Goal: a density of states near the Fermi level of 0.395 states/eV per atom for Al3NiPt (P3m1), within 0.020 states/eV per atom, by choosing the share of Ni replaced by Ti. Method: r2SCAN, run in VASP. Runs are available only at 0, 33.3, 66.7 and 100 %.

The search starts at 0 %, which gives 0.218 states/eV per atom. The first run used an extreme setting. Its value is too low. Only settings on one side remain. The next run uses 66.7 %. It gives 0.462 states/eV per atom.

By a linear estimate, the target lies at about 48 %. The nearest setting available is 33.3 %, which yields 0.393 states/eV per atom. This falls within the tolerance. No further runs are needed.